At which biaxial strain in the (001) plane does the band gap of NaF (rock salt) reach 12.71 eV, within 0.02 eV? Calculations with GLLB-SC in GPAW 26.7.0 answer this. Geometries were relaxed with r2SCAN in a preceding step. Runs are possible only at -2, -1, 0, +1 and +2 %.

Starting at 0 %, the result is 12.52 eV. This is too low, and one run does not show which way to go, so a second run is made at -1 %. It gives 12.61 eV. From a straight line through the last two results, the target lies near -2.1 %. At -2 %, the closest available setting, the result is 12.70 eV. That is close enough to 12.71 eV, and no further runs are made.